## Crystals of three elements: a search by longitudinal speed of sound

Task: among 15 crystals of three elements, find one with a longitudinal speed of sound of 4.360 km/s, within 0.100 km/s. Each candidate is calculated in turn with LDA in ABINIT. Known values of the mean atomic mass for all candidates:

\begin{tabular}{lrr}
\hline
candidate & structure & mean atomic mass (u) \\
\hline
ScAlN2 & R-3m & 25.0 \\
LiBeSb & P4/nmm & 45.9 \\
In3As2P & I-4m2 & 87.5 \\
NbFeBi & half-Heusler & 119.2 \\
Al3As2P & I-4m2 & 43.6 \\
Ta2PbO6 & P-31m & 73.9 \\
LiCdBi & half-Heusler & 109.4 \\
LiAgS & half-Heusler & 49.0 \\
NaLi2As & Heusler & 27.9 \\
NbFeAs & half-Heusler & 74.6 \\
Ba4S3O & Pm-3m & 82.7 \\
InAlN2 & R-3m & 42.5 \\
ZrCoP & half-Heusler & 60.4 \\
Al2SbAs & P-4m2 & 62.7 \\
ZrCoAs & half-Heusler & 75.0 \\
\hline
\end{tabular}

Among crystals of three elements, earlier results link mean atomic mass and longitudinal speed of sound. A higher mean atomic mass mostly means a lower longitudinal speed of sound. We pick candidates on that basis.

Start with Al2SbAs. The result is 5.193 km/s. Above the target. The next candidate, ZrCoAs, has a higher mean atomic mass of 75.0 u. It gives 6.149 km/s. The rule of thumb did not hold for ZrCoAs. Its result moved away from the target. The mean atomic mass is not all that counts. The search goes on. To bring the value down, a crystal with a higher mean atomic mass is needed. LiCdBi, with a mean atomic mass of 109.4 u, gives 3.026 km/s. The last two results give a straight line. The target lies at a mean atomic mass of about 94.7 u. Of the candidates left, In3As2P is closest (87.5 u). It gives 4.325 km/s. So this is the crystal we wanted. It meets 4.360 km/s.